### In-plane stress of Si3Ge (R3m) as a function of biaxial strain in the (0001) plane

For Si3Ge (R3m), the biaxial strain in the (0001) plane is sought at which the in-plane stress equals 1.60 GPa, within 0.40 GPa. Calculations with PET-OMat-S, carried out in UPET, provide the answer. It should be understood that results can be obtained solely at -2, -1, +1 and +2 %.

The first run, at +2 %, gives 3.58 GPa. The next run uses +1 % and gives 1.86 GPa. This setting was chosen because the value so far was too high, and more stretching needs more tensile stress. The result is thus close enough to the target, and the search is complete after two runs.